Dependence of the volume per atom of SiO2 (C222_1) on strain along [010] under uniaxial stress

Target: a volume per atom of 15.58 Å³ ± 0.02 Å³ for SiO2 (C222_1). Setting varied: strain along [010] under uniaxial stress. Method: PBE in CP2K. Runs are available only at -1.5, 0, +1.5 and +3 %.

At 0 %, the starting point, the result is 15.50 Å³. The last result is too low. Given that stretching a crystal usually gives it more volume, the search continues with +1.5 %. The result there is 15.62 Å³. Neither 0 % nor +1.5 % gives a result within the tolerance, although the target of 15.58 Å³ falls between them. These are neighbouring settings, so no other choice remains. The closest result is 15.62 Å³, for +1.5 %, and a straight line between the two points reaches the target at about +1.0 %.